The aim is to identify which of 12 crystals of space group P3m1 that contain copper has an elastic constant C33 of 264.0 GPa, within 6.0 GPa. The elastic constant C33 is calculated for one candidate at a time, using PET-OMat-S in UPET 0.3.1.

Earlier calculations provide the volume per atom for every candidate, as summarised in the following table.

```
candidate   volume per atom (Å³)
Co2CuAg                     13.0
CuAgAu3Sn3                  22.0
AlCoCu                      12.4
In2Cu3Ag                    17.4
Al2Cu3Ag                    14.1
MgCd2CuS4                   23.2
NiCuSn                      16.0
ZnCuSeS                     20.5
Ga2Cu3Ag                    14.5
NiCuSn3                     20.6
CuBiTe2                     33.5
CdCu2O3                     13.2
```

In earlier results for crystals of space group P3m1 that contain copper, those with a larger volume per atom have mostly shown a lower elastic constant C33. The search makes use of this relation when selecting candidates.

1. NiCuSn3 is taken as the first candidate. The calculated elastic constant C33 is 74.2 GPa.
2. Since the result falls short of the target, the next candidate should have a smaller volume per atom. AlCoCu, at 12.4 Å³, is selected and yields 261.1 GPa.

This crystal is therefore the one sought, and the search ends after two runs.